Screening crystals that contain selenium for a set value of volume per atom

Among 11 crystals that contain selenium, one is sought whose volume per atom equals 26.45 Å³ to within 0.40 Å³. Candidates are calculated one by one with r2SCAN in VASP 6.6.1.

Listed below is the mean atomic mass, already available, for each candidate.

```
candidate    structure  mean atomic mass (u)
TiSe2        CdI2 type                    69
Cd2SeS            P3m1                    84
BiSe2           rutile                   122
BeSe       zinc blende                    44
Ti3Se4          P6_3/m                    66
Ta2Se           P4/nmm                   147
Nb4GaSe8         F-43m                    83
CdSe          wurtzite                    96
Sb2Se3            Pnma                    96
CdSe            P6_3mc                    96
AlSe2           P6/mmm                    62
```

Previous results for crystals that contain selenium relate the two properties. Those with a higher mean atomic mass mostly have a larger volume per atom, and this directs the choice.

1. The search starts with BiSe2, which gives 31.83 Å³.
2. The value lies above the target. Next comes Cd2SeS, which has a lower mean atomic mass, namely 84 u, and gives 27.21 Å³.
3. The last two results, taken on a straight line, point to a mean atomic mass near 78 u. The next candidate is therefore Nb4GaSe8, at 83 u, which gives 22.19 Å³.

The search yields no result. By the rule of the search and the values obtained so far, the required mean atomic mass is between 83 u and 84 u. The candidates not yet tried all fall outside this range. The closest value, 27.21 Å³, belongs to Cd2SeS.